For Pb11Bi (Pmm2), we want the strain along [001] under uniaxial stress that gives a density of 11.48 g/cm³ within 0.01 g/cm³. Calculations with PBEsol in VASP 6.6.1 settle this. Only the settings -1.6, -0.8, 0, +0.8 and +1.6 % are available for runs.

Starting at 0 %, we get 11.56 g/cm³. The value so far is too high. Since stretching a crystal usually lowers its density, the next run uses +0.8 %, which gives 11.52 g/cm³.

A straight line through the last two runs reaches the target at about +1.60 %. The nearest available setting is +1.6 %, which gives 11.48 g/cm³. This meets the target of 11.48 g/cm³ within the tolerance, so no further runs are needed. In total the search took three runs.